Using MACE with MACE-MPA-0, we searched for the share of Ta replaced by Ti that brought the density of Ta (bcc) to 16.79 g/cm³, within a tolerance of 0.60 g/cm³. Only the settings 0, 25, 50, 75 and 100 % were available for the calculations.

A first calculation was performed at 25 % and yielded 13.71 g/cm³.

The result fell short of the target. Since one run could not indicate the direction, a further run followed at 50 %, which gave 10.95 g/cm³.

The last step went in the wrong direction, so the next run was made on the other side, at 0 %. It gave 16.44 g/cm³.

This value fell within the tolerance, so the search was concluded after three runs.